A search among crystals of two elements for a chosen effective hole mass

My question here is which of 10 crystals of two elements reaches an effective hole mass of 0.344 mₑ, with a tolerance of 0.060 mₑ. I answered it by calculating candidates one after another with LDA in the unnamed plane-wave code. I begin with the minimum direct gap of the candidates, known from earlier calculations and given in the table below.

```
candidate  structure  minimum direct gap (eV)
WSe2        P6_3/mmc                     1.61
BN          wurtzite                     8.29
CaF2        fluorite                     7.65
SiC           P6_3mc                     2.82
SnS2           I-42d                     1.42
WO3           P6/mmm                     1.36
Si7Ge3            Cm                     0.80
GaS             R-3m                     1.50
Cu2O           Pn-3m                     0.71
WS2              R3m                     1.97
```

To choose among the candidates, I rely on a trend seen in earlier results for crystals of two elements: where the minimum direct gap is larger, the effective hole mass is mostly larger as well. A first calculation, for CaF2, gives 1.799 mₑ. As the value is too high, I went on to Cu2O, whose minimum direct gap of 0.71 eV is smaller. The calculation gives 0.285 mₑ. The search is over: this is the crystal that meets the target of 0.344 mₑ.